For ZrPbN2 (P3m1), the pressure is to be found at which the lattice parameter c equals 6.90 Å within 0.02 Å. Runs are made with PBE+D3(BJ) in VASP 6.6.1. The available settings are restricted to 0, 1.5, 3, 4.5 and 6 GPa.

The first run, at 0 GPa, gives 7.28 Å. So far the value is too high. It is known that pressure usually shortens the lattice parameters, and the search is therefore moved to 1.5 GPa, where 7.10 Å results.

The last two runs, joined by a straight line, put the target at roughly 3.2 GPa. The run is made at 3 GPa, the nearest available setting, and gives 6.98 Å. A straight line through the last two runs reaches the target at about 4.0 GPa. The nearest available setting, 4.5 GPa, gives 6.89 Å. Agreement with the target within the tolerance is reached, and the search is closed, four runs having been made.

The calculations referred to above are collected in the table that follows, listed in sequence.

\begin{tabular}{lr}
\hline
pressure (GPa) & c (Å) \\
\hline
0 & 7.28 \\
1.5 & 7.10 \\
3 & 6.98 \\
4.5 & 6.89 \\
\hline
\end{tabular}